I sought the biaxial strain in the (001) plane at which the density of HfO2 (Pbca) comes to 9.78 g/cm³ with a tolerance of 0.02 g/cm³, running CHGNet 0.3.0 calculations in the chgnet package at several settings. The available data are limited to the settings -1.6, -0.8, 0, +0.8 and +1.6 %.

At 0 %, the starting point, the result is 9.96 g/cm³. The search has so far produced a value that is too high. As stretching a crystal usually lowers its density, the setting to try next is +1.6 %. Its result is 9.77 g/cm³. With 9.77 g/cm³ at +1.6 %, the target is reached, after two runs in all.